For KLaTi2O6 (P4/mmm), the biaxial strain in the (001) plane is sought at which the strain normal to the plane comes to 0.80 % within 0.20 %. The runs use PET-OMat-S+D3(BJ) in UPET 0.3.1. Calculations are available only at the following settings: -2.4, -1.2, +1.2 and +2.4 %.

A first run is made at +1.2 %. It gives -0.79 %. It is known that a crystal that is stretched in a plane usually gets thinner across it. As the value is too low, the search moves to -2.4 % and obtains 1.89 %. A straight line through the two latest runs gives about -0.9 %. Rounded to the nearest setting, -1.2 %, the run yields 0.88 %. This is within the tolerance, which ends the search after three runs.